The strain along [001] under uniaxial stress at which YScInN3 (Imm2) attains a chosen uniaxial stress

We next determine the strain along [001] under uniaxial stress that gives YScInN3 (Imm2) a uniaxial stress of 2.715 GPa, within 0.400 GPa, through a series of PET-OMat-S calculations in UPET 0.3.1. Runs are available at -1.5, -0.75, +0.75 and +1.5 % and at no other settings.

The first run, at -0.75 %, gives -2.036 GPa.

The value so far is too low. Since more stretching needs more tensile stress, the next run moved to +1.5 %, which gave 3.649 GPa.

Since the target falls between the values obtained at -0.75 % and +1.5 %, the next run was placed at +0.75 %, which yields 1.861 GPa.

No available setting meets the tolerance. The target of 2.715 GPa lies between the results for the neighbouring settings +0.75 % and +1.5 %, but neither is close enough. The nearer of the two is +0.75 %, at 1.861 GPa, and a straight line between the two results reaches the target at about +1.11 %.